# Solving for the pressure at which MgSnO2 (P4mm) reaches a target mean nearest-neighbour distance

At which pressure does the mean nearest-neighbour distance of MgSnO2 (P4mm) come to 2.0541 Å, within 0.0006 Å? We answer this with PBE+D3(BJ) calculations in ABINIT 10.8.3. We can run the calculation at 0, 1, 2 and 4 GPa, and at no other setting.

The first run is at 0 GPa. It gives 2.0577 Å.
The value so far is too high. We know that pressure usually brings the atoms closer together. The next setting is therefore 1 GPa. It gives 2.0538 Å.
That lies within the tolerance. The search took two runs.